Picking a crystal by its lattice parameter a: a look at crystals with the Heusler structure

Among 11 crystals with the Heusler structure, we calculate the lattice parameter a of one candidate at a time with LDA in Quantum ESPRESSO 7.5, looking for one within 0.0300 Å of 6.0801 Å.

What we already know is the mean atomic mass of each crystal:

| candidate | mean atomic mass (u) |
|---|---|
| AlCo2Ru | 61.48 |
| Mg2AgAu | 88.36 |
| TiInAu2 | 139.16 |
| TiInAg2 | 94.61 |
| CdAg2Pb | 133.84 |
| LiIn2Rh | 84.87 |
| TiInCu2 | 72.44 |
| Li2AuAs | 71.44 |
| NaLi2As | 27.95 |
| Li2AgPd | 57.04 |
| TiAlNi2 | 48.06 |

For crystals with the Heusler structure, earlier results show that mean atomic mass and lattice parameter a tend to rise together: a higher mean atomic mass mostly means a larger lattice parameter a. We use this to pick the next candidate. The search begins with LiIn2Rh, giving 6.3395 Å. The value lies above the target. A crystal with a lower mean atomic mass should help, so Li2AgPd (57.04 u) is next, giving 5.9073 Å. On a straight line through the last two results, the target falls at a mean atomic mass of about 68.17 u. So we try Li2AuAs, the closest one left at 71.44 u, and get 6.0671 Å. This crystal fits the target of 6.0801 Å, and the search ends here.